**Finding the pressure that gives In5SbP2N2 (R3m) a chosen change in volume per atom**

I tried to determine the pressure at which In5SbP2N2 (R3m) reaches a change in volume per atom of -2.587 %, allowing a deviation of 0.200 %. All runs were done with PBEsol in VASP 6.6.1. I could only run the calculations at 1, 2, 3 and 4 GPa.

At 4 GPa, where I began, the value came out as -4.932 %.

I began with the extreme setting, but the value it gave was too low. All remaining settings lay on one side of it. With 2 GPa I obtained -2.637 %.

The run at 2 GPa gave -2.637 %, which is close enough to -2.587 %. In total I needed two runs.